The volume per atom of Cu2AgPt (R-3m) should come to 14.430 Å³, give or take 0.010 Å³. We vary the strain along [0001] under uniaxial stress and compute the volume per atom with PBE in VASP. We can only run the calculations at -1.6, -0.8, 0, +0.8 and +1.6 %.

Starting at −1.6 % yields 14.380 Å³. The value so far is too low. Since stretching a crystal usually gives it more volume, the next setting is 0 %. It gives 14.486 Å³. The linear estimate is about −0.85 %. We use −0.8 %, the nearest setting, and obtain 14.431 Å³. That is close enough to 14.430 Å³. The search stops after three runs.

The table below lists all runs in the order they were made.

| strain (%) | volume per atom (Å³) |
|---|---|
| −1.6 | 14.380 |
| 0 | 14.486 |
| −0.8 | 14.431 |